Among 11 crystals with the fluorite structure, we look for one with a Fermi velocity of 8.9 ×10⁵ m/s within 0.3 ×10⁵ m/s, calculating candidates one at a time with LDA in FLEUR MaX-R8.1. The calculations use structures previously relaxed with PBEsol.

Each candidate's mean atomic mass, already known, is listed in the table.

```
candidate  mean atomic mass (u)
TiSi2                        35
LuH2                         59
LaH2                         47
PtSn2                       144
IrSn2                       143
TbH2                         54
VH2                          18
VCl2                         41
ZrH2                         31
SiGe2                        58
ScH2                         16
```

Earlier results for crystals with the fluorite structure show that those with a higher mean atomic mass mostly have a higher Fermi velocity, which guides the choice.

1. We start with TbH2, whose Fermi velocity comes out as 0.5 ×10⁵ m/s.
2. Being too low, the result calls for a higher mean atomic mass. PtSn2, with 144 u, gives 8.8 ×10⁵ m/s.

This result is within tolerance of the target, so this is the crystal sought.